A search for a target volume per atom of Pb2SO5 (C2/m) by adjusting the share of Pb replaced by Ba

The question here is which share of Pb replaced by Ba brings the volume per atom of Pb2SO5 (C2/m) to 18.48 Å³ within 0.09 Å³. It is answered with PBE calculations in VASP. At settings other than 0, 25, 50, 75 and 100 %, no runs could be done.

The first run, at 50 %, gives 17.66 Å³. This is too low, and one run does not show which way to go, so a second run is made at 25 %. It gives 17.19 Å³. A linear estimate from the last two runs puts the target at about 94 %, so the next run is at 100 %, the nearest setting available. It gives 18.43 Å³. The result lies close enough to 18.48 Å³ to count as a match, and the search stopped here.